A uniaxial stress of 2.0 GPa, within 0.2 GPa, is targeted for ZnS (zinc blende) by varying the strain along [001] under uniaxial stress. All runs were made in UPET with PET-OMat-S. The available settings are limited to -3, -1.5, +1.5 and +3 %.

A first calculation was made at -1.5 %, giving -0.8 GPa.

The value so far is too low. Since more stretching needs more tensile stress, the next run uses +3 %, which gives 1.9 GPa. The target of 2.0 GPa is thus met within tolerance, and the search stops here.